One by one, 13 crystals that contain aluminium are calculated with LAK in VASP, with the goal of finding a minimum direct gap of 3.274 eV within 0.200 eV. All calculations start from crystal structures that were first relaxed with PBE.

Each candidate's mean atomic mass, known beforehand, appears in the table below.

| candidate | mean atomic mass (u) |
|---|---|
| Al2B3N5 (Cm) | 15.6 |
| YAl3N4 (Pm-3m) | 28.2 |
| Al2BSbAs2 (Cm) | 56.1 |
| GaAlP2 (R3m) | 39.7 |
| LuYAl2O6 (P-3m1) | 41.4 |
| La2YAlO6 (P4/mmm) | 49.0 |
| TaAlO4 (C2/m) | 45.3 |
| ZrAl2PbSe6 (I-42m) | 82.6 |
| Al2InSb3 (P3m1) | 89.0 |
| InAlN2 (I4_1/amd) | 42.5 |
| YAlGaN3 (Cm) | 37.9 |
| Al3Ga2As5 (R3m) | 59.5 |
| Al7As3P4 (R3m) | 38.4 |

Earlier results give a useful pointer here: among crystals that contain aluminium, those with a higher mean atomic mass tend, in most cases, to have a smaller minimum direct gap.

The first candidate is La2YAlO6, and its minimum direct gap comes out as 2.374 eV. Being below the target, this result leads us to YAlGaN3, which has a lower mean atomic mass of 37.9 u. The calculation returns 3.221 eV. The search thus ends with this crystal, which matches the target of 3.274 eV within the tolerance. In total it took two runs.